For SrLiGaP2 (I-4m2), we looked for the strain along [110] under uniaxial stress at which the uniaxial stress was 1.43 GPa, give or take 0.20 GPa. We ran PBEsol in VASP 6.6.1 at one setting after another. We restricted ourselves to -2, -1, +1 and +2 %, because no calculations could be carried out at any other setting.

The first run, at -2 %, gave -1.71 GPa. At this point the value was too low. We knew that more stretching needs more tensile stress, so we chose +1 % as the next setting, on the side that this pointed to. It gave 0.80 GPa. Using a linear estimate from the last two runs, we expected the target at about +1.8 %. The run at +2 %, the nearest available setting, gave 1.56 GPa. This met the target of 1.43 GPa within the tolerance, so we stopped.

For reference, every run from the steps above is collected here in the order it was carried out.

```
strain (%)  uniaxial stress (GPa)
-2                          -1.71
1                            0.80
2                            1.56
```